# Finding the pressure that gives Al3NiPt (P3m1) a target change in volume per atom

At which pressure does the change in volume per atom of Al3NiPt (P3m1) come to -8.3 %, within 0.3 %? We answer this with calculations using r2SCAN in VASP. The setup permits runs at 4, 8, 12 and 16 GPa. No intermediate or further settings enter the calculation.

The first run, at 4 GPa, gives -2.4 %.

An extreme setting opens the search, and its result exceeds the target. The remaining candidates therefore all lie on one side. The protocol now runs 8 GPa and records -4.6 %.

A straight line through the last two runs reaches the target at about 14.7 GPa. The nearest available setting is 16 GPa, and it gives -8.2 %.

The result meets the target of -8.3 % within the tolerance, so the search stops here.